Among 12 crystals that contain caesium, one with a minimum direct gap of 4.112 eV, within 0.100 eV, is sought. Each candidate gets a separate PBE calculation in CP2K. Before these calculations, all structures had been relaxed with r2SCAN. The table lists the known mean atomic mass of each candidate.

```
candidate   structure  mean atomic mass (u)
CsAlSiO4         P6_3                    36
CsCu2Cl3         Cmcm                    61
Cs3AuS       P6_3/mmc                   126
CsI3             Pnma                   128
CsTlCl3         Fm-3m                    89
CsLiS        P6_3/mmc                    57
Cs2PbF6         Fm-3m                    65
Cs2TiCl6        Fm-3m                    58
Cs3CuS       P6_3/mmc                    99
CsRbSr2Cl6       Amm2                    61
CsRbZrF6        P-3m1                    47
Cs2InAgF6       Fm-3m                    60
```

In earlier results for crystals that contain caesium, those with a higher mean atomic mass mostly have a smaller minimum direct gap. The choice of candidate follows this trend. First calculated is Cs3AuS: 1.847 eV. Since the result lies below the target, CsTlCl3 comes next, with a lower mean atomic mass of 89 u. Its value is 1.572 eV. Against the rule of thumb, CsTlCl3 lands further from the target. The mean atomic mass alone does not decide the outcome, and the search continues. Since the result lies below the target, CsRbZrF6 comes next, with a lower mean atomic mass of 47 u. Its value is 6.983 eV. A linear estimate gives a mean atomic mass of about 69 u for the target. Among those left, Cs2PbF6 with 65 u is closest, and its value is 4.168 eV. With this result, the crystal sought is found after four runs.